For KNaNiF4 (I4mm), the pressure that gives an effective electron mass of 5.152 mₑ, within 0.010 mₑ, is sought with r2SCAN calculations in VASP 6.6.1. Before these calculations, each structure was relaxed with PBE. Available settings for runs: 0, 2.5, 5 and 7.5 GPa, and none in between.

At 0 GPa, the result is 5.278 mₑ.

The first run used the extreme setting and gave a value that is too high, so only settings on one side remain. The next is 5 GPa, which gives 5.097 mₑ.

A linear estimate from the last two runs puts the target near 3.5 GPa. The closest setting, 2.5 GPa, yields 5.152 mₑ.

That meets the target of 5.152 mₑ within tolerance. The search stops here, after three runs.